Crystals of space group C2/m screened for a target shear modulus

The aim is to identify, among 9 crystals of space group C2/m, one with a shear modulus of 148 GPa (within 5 GPa), calculating candidates one after another with PET-OMat-S+D3(BJ) in UPET 0.3.1. Listed below is the volume per atom for each candidate, as known from earlier calculations.

| candidate | volume per atom (Å³) |
|---|---|
| TiGeTe6 | 28.153 |
| Rb4PdPtC4 | 26.127 |
| Mg2ZnCl6 | 21.782 |
| InS | 22.444 |
| Sb2TeSe2 | 28.198 |
| Hf2Se3S | 23.705 |
| YSc4N5 | 11.871 |
| Ag2BiSbS4 | 21.009 |
| ScAl5N6 | 8.743 |

Earlier results for crystals of space group C2/m show that those with a larger volume per atom mostly have a lower shear modulus. This trend guided the choice of candidates.

The search opens with ScAl5N6, whose shear modulus comes out at 190 GPa. The value lies above the target. The search therefore moves to Ag2BiSbS4, whose volume per atom of 21.009 Å³ is larger, and obtains 23 GPa. From a straight line through the two most recent results, the target corresponds to a volume per atom of roughly 11.828 Å³. The nearest remaining candidate, YSc4N5 (11.871 Å³), gives 149 GPa. For YSc4N5, the value of 149 GPa agrees with 148 GPa within the tolerance.